Which of 10 crystals that contain germanium has a longitudinal speed of sound of 7.245 km/s, within 0.100 km/s? The longitudinal speed of sound is calculated with MACE-MPA-0 in MACE 0.3.16, one candidate at a time. Known values of the mean atomic mass for all candidates are given below.

| candidate | structure | mean atomic mass (u) |
|---|---|---|
| GePb3C2 | C222_1 | 120 |
| MgTiGeSnO6 | R3 | 36 |
| Ba2GeSnO6 | P4/mmm | 56 |
| Li2GeSnN2O2 | Pc | 33 |
| VGeS4 | I4_1md | 42 |
| BaSi3GeO9 | P-6c2 | 31 |
| MgZnGe2O6 | Cm | 33 |
| AlCoGe | Imma | 53 |
| Co5Pd3SiGe3 | P3m1 | 72 |
| Mg4SiGeO8 | C2/m | 23 |

The choice among crystals that contain germanium is guided by earlier results. Within crystals that contain germanium, a higher mean atomic mass mostly comes with a lower longitudinal speed of sound.

A first calculation for Li2GeSnN2O2 yields 5.472 km/s. The result falls short of the target. Mg4SiGeO8, whose mean atomic mass is lower at 23 u, follows and gives 8.193 km/s. A straight line through the last two results puts the target at a mean atomic mass of about 26 u. BaSi3GeO9 comes nearest among those left, at 31 u, and gives 7.252 km/s. This crystal meets the target of 7.245 km/s, so the search stops here.